The question is which of 11 crystals of space group P-3m1 reaches a Debye temperature of 150.58 K, to within 20.00 K. Each candidate is calculated in turn using PET-MAD-S 1.6 in UPET. The mean nearest-neighbour distance of each candidate is known from earlier calculations and is listed in the table below.

| candidate | mean nearest-neighbour distance (Å) |
|---|---|
| CaAg2S2 | 2.677 |
| SrHfCl2 | 2.820 |
| GeSn | 2.641 |
| Lu2InN3 | 2.338 |
| Al2GaInSe6 | 2.528 |
| KTlCl2 | 3.166 |
| Mg3Pd2 | 2.690 |
| AgAuSn2 | 2.815 |
| HfTi2N3 | 2.159 |
| HfTa2N3 | 2.208 |
| CaBe2N2 | 1.870 |

The choice was guided by earlier results for crystals of space group P-3m1, among which those with a larger mean nearest-neighbour distance mostly have a lower Debye temperature.

AgAuSn2 is calculated first, with a result of 174.31 K. The result is above the target, so we choose a crystal with a larger mean nearest-neighbour distance, namely SrHfCl2 (2.820 Å). It gives 274.11 K. SrHfCl2 moves the result away from the target instead of closer, so other factors besides the mean nearest-neighbour distance matter. The search goes on. Since the value is too high, the next candidate is KTlCl2, with a larger mean nearest-neighbour distance of 3.166 Å. Its result is 161.42 K. The search stopped here, since this crystal gives the required value within the tolerance.